## Search for a chosen minimum optical phonon frequency among crystals that contain gallium

Calculations with SevenNet-l3i5 in SevenNet 0.13.0 search 13 crystals that contain gallium for a minimum optical phonon frequency of 24.9 cm⁻¹, within 3.0 cm⁻¹. One candidate is calculated at a time.

The bulk modulus of every candidate is known from earlier calculations. It is listed in the following table.

```
candidate    structure  bulk modulus (GPa)
AlGaAu2O4        P-3m1                 168
Al2GaInSbP3         P1                  62
LuGa2InO6        P-3m1                 167
Ga2Ru           P4/mmm                 132
AlGaInN3          I4mm                 173
AlGaFePd          P4mm                 205
AlGa3In2N6          Cm                 154
Y2GaN3            P3m1                 113
GaNi6Sn          P-6m2                 173
Ga3InCu4O8       P-3m1                 147
Al2Ga4As3N3       P3m1                  73
MnGa2O4         spinel                 166
GaAgHg2S4       Pmn2_1                  53
```

In crystals that contain gallium, the bulk modulus and the minimum optical phonon frequency mostly rise together, as earlier results show. Those with a higher bulk modulus thus tend to have a higher minimum optical phonon frequency. This guided the search.

First, LuGa2InO6 is tried. It gives a minimum optical phonon frequency of 76.2 cm⁻¹.

This exceeds the target. Al2Ga4As3N3 is chosen next, since its bulk modulus of 73 GPa is lower. The result is 34.8 cm⁻¹.

The value is too high. The search moves to a lower bulk modulus. GaAgHg2S4, with 53 GPa, gives 24.0 cm⁻¹.

This crystal is the one sought. The search needed three runs in total.